# On the choice of pressure that gives InCuO2 (P6_3/mmc) a desired lattice thermal conductivity at 300 K

This section follows a search for the pressure that gives InCuO2 (P6_3/mmc) a lattice thermal conductivity at 300 K of 11.18 W/(m K), within 0.30 W/(m K), the lattice thermal conductivity at 300 K being calculated with PET-MAD-S 1.6+D3(BJ) in UPET 0.3.1. Only the settings 0, 2, 4 and 8 GPa are open to calculation, which means that the value in question has to be located within this fixed set.

Starting at 0 GPa, one obtains 16.48 W/(m K). The search began at an end of the available settings, where the result proved too high. With every remaining option on the opposite side, the natural next step was 4 GPa, and it produced 14.79 W/(m K).

The change was in the right direction but fell short, and a run at 8 GPa, further along, gives 11.21 W/(m K). This lies within the tolerance, and the search ends here.

The table below summarises the full sequence of runs just described, from the first to the last.

```
pressure (GPa),lattice thermal conductivity at 300 K (W/(m K))
0,16.48
4,14.79
8,11.21
```